Target: a band gap of 1.81 eV for Sc2GaInN4 (R3m), with a tolerance of 0.01 eV. We vary the biaxial strain in the (0001) plane and calculate each case with LAK in VASP 6.6.1. Before these calculations, the structures had been relaxed with PBE. The settings we can actually compute are -1.5, 0, +1.5 and +3 %, and no others.

Run one, at 0 %: 1.85 eV. That is too high. One run does not tell us which way to go, so we try +3 % next and get 1.70 eV. Fit a straight line to the last two results and the target lands at roughly +0.8 %. At +1.5 %, the nearest setting, we get 1.78 eV. The two neighbouring settings 0 % and +1.5 % give results on either side of 1.81 eV, and both are outside the tolerance. +1.5 % is the nearer of the two, with 1.78 eV. If we connect the two results with a straight line, it meets 1.81 eV at about +0.9 %.